This entry seeks a crystal with a mean nearest-neighbour distance of 2.932 Å, within 0.030 Å, among 11 crystals that contain titanium. Each candidate is calculated in turn with PBE, using GPAW 26.7.0. The following table gives the known mean atomic mass of every candidate.

| candidate | structure | mean atomic mass (u) |
|---|---|---|
| Ba2TiSnO6 | P4mm | 53.7 |
| Sr2TiTaO6 | P4/mmm | 50.0 |
| Ti2PN | R-3m | 35.2 |
| Zr3TiO8 | Amm2 | 37.5 |
| MgTi2O5 | Cmcm | 25.0 |
| CaLaTi2O6 | Fm-3m | 37.1 |
| TiTa | R-3m | 114.4 |
| TiSn | WC type | 83.3 |
| TiVSiGe | Pmm2 | 49.9 |
| TiAlCoIr | Pmmm | 81.5 |
| HfTi2GeO8 | P422 | 39.6 |

For crystals that contain titanium, earlier calculations indicate that the mean nearest-neighbour distance is mostly larger where the mean atomic mass is higher. The selection of candidates follows this trend.

The first calculation, for Ba2TiSnO6, yields 2.156 Å. The value lies below the target, so TiTa, whose mean atomic mass of 114.4 u is higher, is calculated next, giving 2.944 Å. That result is within the tolerance, and this crystal is therefore the one sought.